**Crystals that contain silicon screened for a given minimum direct gap**

Sought is a crystal among 12 crystals that contain silicon whose minimum direct gap is 3.699 eV (within 0.200 eV). Candidates are calculated one after the other with PBE+D3, using SIESTA 5.4.2. The crystal structures had been relaxed with PBEsol before these calculations. Known values of mean atomic mass for all candidates are given in the following table.

```
candidate  structure  mean atomic mass (u)
SiO2        P4_32_12                    20
ZnCdSi2O6         Cm                    33
Al2SiO5         Pnma                    20
SiC           P6_3mc                    20
Mg2SiGeN4       P2_1                    26
K2Si2O5       I4_1/a                    24
Si2GeN4         Imma                    26
SiO2        P4_12_12                    20
SiGeO4       P-42_1m                    27
SnSiO4       P-42_1m                    35
SiO2          rutile                    20
SiSn6O8       P6_3mc                    58
```

Among crystals that contain silicon, a higher mean atomic mass has mostly been found together with a smaller minimum direct gap in earlier results. The choice of the next candidate was guided by this.

For SiO2 (P4_12_12), the first candidate, a minimum direct gap of 5.661 eV is calculated. Too high a value is found, so the search moves to a higher mean atomic mass. For ZnCdSi2O6, with 33 u, 1.415 eV is obtained. The result is below the target. Mg2SiGeN4, whose mean atomic mass is lower (26 u), is calculated next, and 3.682 eV is obtained. Since the result lies within the tolerance of the target, the search among the crystals is ended here, after three runs.